Which of the crystals of three elements has the band gap we need

The question for this entry: which of 10 crystals of three elements has a band gap of 0.97 eV, within 0.05 eV? We calculate the band gap with PBEsol+D3(BJ) in SIESTA, one candidate at a time. For each candidate, the volume per atom is known from earlier calculations and is given in the following table.

| candidate | volume per atom (Å³) |
|---|---|
| CdHg3S4 (R3m) | 24.793 |
| Sr3MgO4 (Pm-3m) | 15.175 |
| MgZnO2 (P3m1) | 11.677 |
| CsPbCl3 (cubic perovskite) | 34.737 |
| MgCdSe2 (P3m1) | 26.383 |
| Al3Sb2As (I-4m2) | 26.621 |
| LuOF (R-3m) | 12.147 |
| Zn2SeS (P-4m2) | 20.742 |
| In2Ge2O7 (C2/m) | 13.041 |
| MgCd4Se5 (I-4m2) | 27.502 |

A useful guide for crystals of three elements: in earlier results, a larger volume per atom mostly came with a smaller band gap. We choose candidates with this in mind.

For Sr3MgO4, the first candidate, the band gap is 2.15 eV. Above target, so we go to Zn2SeS, whose volume per atom is larger at 20.742 Å³. Result: 1.82 eV. That is too high, so next we take a crystal with a larger volume per atom: MgCdSe2, whose volume per atom is 26.383 Å³. It gives 1.54 eV. Too high. The next candidate is MgCd4Se5, with a larger volume per atom of 27.502 Å³, and it gives 1.01 eV. This is within the tolerance, so the search ends with this crystal after four runs.